## Finding the strain along [100] under uniaxial stress that gives CaNb2PbO6 (Amm2) the mean nearest-neighbour distance we want

At what strain along [100] under uniaxial stress does the mean nearest-neighbour distance of CaNb2PbO6 (Amm2) reach 2.0964 Å, to within 0.0020 Å? In this example we answer that question with PBEsol calculations in VASP. You cannot pick any setting you like, though. A run can be carried out at -4.5, -3, -1.5 and 0 % only.

At 0 %, the first run comes out at 2.1290 Å.

At the moment the value is too high. It helps to recall that stretching a crystal usually moves its atoms apart. Following this, we choose -1.5 %, and the result is 2.1193 Å.

Using a linear estimate based on the last two runs, the target should lie at about -5.0 %. We try -4.5 %, the nearest available setting, which gives 2.0968 Å.

That is close enough to the target of 2.0964 Å, and we can stop.